This search determined the biaxial strain in the (001) plane at which the mean nearest-neighbour distance of LuIr (CsCl type) equalled 2.9136 Å within 0.0006 Å, using PET-OMat-S in UPET. The runs were restricted to the following settings: -0.5, 0, +0.5 and +1 %.

The run at 0 % came first and gave 2.9043 Å. +1 % was tried next and gave 2.9136 Å. It had been chosen because the value was too low and because stretching a crystal usually moves its atoms apart. This was within the tolerance, and the search ended.